Here's the question. At what share of Cl replaced by H does the maximum zone-centre vibration frequency of KCl (rock salt) reach 661 cm⁻¹, within 30 cm⁻¹? We answer it with PBEsol calculations in VASP 6.6.1. Runs are possible at 0, 25, 50, 75 and 100 %. That's the full list.

First run: 50 %. Result: 464 cm⁻¹. We're below the target. Which way to move? One run can't say. So we try 0 %, and get 148 cm⁻¹. Put a straight line through those two points. The target sits at roughly 81 %. We run 75 %, the nearest setting, and get 538 cm⁻¹. Draw a straight line through the last two runs. It hits the target at about 99 %. The nearest setting we can use is 100 %. There we get 651 cm⁻¹. Close enough to 661 cm⁻¹. We can stop.

This table collects the runs we just went through, in order.

```
share replaced (%)  max. vibration at Γ (cm⁻¹)
50                                         464
0                                          148
75                                         538
100                                        651
```